# Finding a crystal with a given maximum zone-centre phonon frequency without LO shift among crystals that contain tin

Among 13 crystals that contain tin, we look for a maximum zone-centre phonon frequency without LO shift of 240.13 cm⁻¹ with a tolerance of 20.00 cm⁻¹. The maximum zone-centre phonon frequency without LO shift of each candidate is calculated with PET-OMat-S in UPET, one at a time.

The following table gives the volume per atom of the candidates, taken from earlier calculations.

```
candidate  structure  volume per atom (Å³)
MnNi2Sn      Heusler                 13.79
Zr2Fe4SnC     P4/mmm                 13.38
Mg3Sn       P6_3/mmc                 22.67
CuAgSn2        P-3m1                 21.76
TaSi5SnC5         P3                 12.37
ZrGeSnC         P3m1                 20.18
CaSn2Sb2       P-3m1                 32.14
CdSnSb2         P3m1                 36.49
NbSn2B           R3m                 19.42
Cu2SnBi        P-6m2                 20.56
HfSn3S8        I-42m                 22.23
ZnCdSn2O4         Cm                 18.56
Ge4SnTe4S         Cm                 28.11
```

To decide which candidate to try, we use what is known about crystals that contain tin. Earlier results show that those with a larger volume per atom mostly have a lower maximum zone-centre phonon frequency without LO shift.

1. The first candidate is TaSi5SnC5. Its maximum zone-centre phonon frequency without LO shift comes out as 757.84 cm⁻¹.
2. This is too high, so the next candidate should have a larger volume per atom. We take CaSn2Sb2, whose volume per atom is 32.14 Å³. It gives 115.25 cm⁻¹.
3. Linear estimate from the last two results: volume per atom about 28.30 Å³. The nearest remaining candidate, Ge4SnTe4S at 28.11 Å³, gives 234.63 cm⁻¹.

This result is within the tolerance, so this is the crystal being sought.